Calculations with GFN1-xTB in tblite are used to answer one question: at which biaxial strain in the (001) plane does BP (zinc blende) reach a mean nearest-neighbour distance of 1.995 Å, within 0.001 Å? The available settings are limited to 0, +0.8, +1.6 and +2.4 %. Other settings cannot be computed.

The search begins at 0 %, and this run gives 1.981 Å.

Here the result is too low. Since stretching a crystal usually moves its atoms apart, we can tell where to look rather than guess. The next run uses +0.8 %, and it yields 1.988 Å.

Drawing a straight line through the last two results, we expect the target near +1.60 %. We run at +1.6 %, the closest setting available, and obtain 1.996 Å.

We are now within the tolerance, and the search is complete.